Locating the biaxial strain in the (110) plane at which Sr2HfTiO6 (I4/m) attains a given mean nearest-neighbour distance

A series of PBEsol+U calculations in SIESTA was undertaken to establish the biaxial strain in the (110) plane at which the mean nearest-neighbour distance of Sr2HfTiO6 (I4/m) lies within 0.001 Å of 2.118 Å. The available settings are limited to 0, +1, +2 and +3 %, and calculations at intermediate values are not possible.

The initial run was made at 0 % and produced 2.110 Å. It is established that stretching a crystal usually moves its atoms apart. Given that the value so far is too low, the next setting to examine is +1 %, and its result is 2.118 Å. This lies within the tolerance of the target, and the search is concluded after two runs.